Crystals of space group I422 that contain tin: screening by density

Search among 9 crystals of space group I422 that contain tin for one with a density of 8.7 g/cm³, with a tolerance of 0.2 g/cm³. The density of each candidate is calculated in turn, with r2SCAN in VASP 6.6.1. For guidance, the table gives the known mean atomic mass of every candidate.

| candidate | mean atomic mass (u) |
|---|---|
| CsLiSn4Cl10 | 60.6 |
| SrCaPd8Sn4 | 103.8 |
| SrCaNi8Sn4 | 76.6 |
| KLiSn4Cl10 | 54.7 |
| MnRuSn4 | 105.1 |
| KLiSn4I10 | 111.9 |
| KLiSn4Br10 | 82.5 |
| NaLiSn4Cl10 | 53.7 |
| SrCaCo8Sn4 | 76.7 |

Within crystals of space group I422 that contain tin, earlier results mostly pair a higher mean atomic mass with a higher density. The selection follows this.

For SrCaCo8Sn4, the first candidate, the calculated density is 7.2 g/cm³.

With the value too low, KLiSn4Br10 comes next for its higher mean atomic mass of 82.5 u, and it gives 4.4 g/cm³.

KLiSn4Br10 moves the value away from the target, contrary to the rule of thumb. The mean atomic mass alone does not decide the outcome, so the search continues. With the value too low, MnRuSn4 comes next for its higher mean atomic mass of 105.1 u, and it gives 8.8 g/cm³.

This is the crystal we were looking for, so the search stops here.